## Looking through crystals of space group P3m1 that contain nitrogen for a target value of bulk modulus

Question: which of 12 crystals of space group P3m1 that contain nitrogen has a bulk modulus of 110 GPa, within 7 GPa? The bulk modulus is calculated for one candidate at a time, with PBEsol in the unnamed plane-wave code. Each candidate already has a calculated formation energy. These are:

```
candidate,formation energy (eV/atom)
Y3AlN4,-1.432
AlGa3P2N2,-0.310
ZrHf2VN4,-1.587
Al3AsPN,-0.483
ZrZnN2,-1.020
Ta2NbCN2,-1.001
MgTiN2,-1.291
Ga2InAsN2,-0.064
Ga3AlN4,-0.804
In3AsPN,0.045
Ga3AsPN,-0.172
NbMoN,-0.584
```

Earlier results for crystals of space group P3m1 that contain nitrogen show that those with a higher formation energy mostly have a lower bulk modulus. This guides the choice.

For NbMoN, taken first, the bulk modulus is 254 GPa. The result is above target. Next comes In3AsPN, whose formation energy is higher at 0.045 eV/atom, and it gives 72 GPa. The last two results, joined by a straight line, point to a formation energy of about −0.086 eV/atom. Taking Ga2InAsN2, at −0.064 eV/atom, gives 109 GPa. This crystal fits the target, and the search ends after three runs.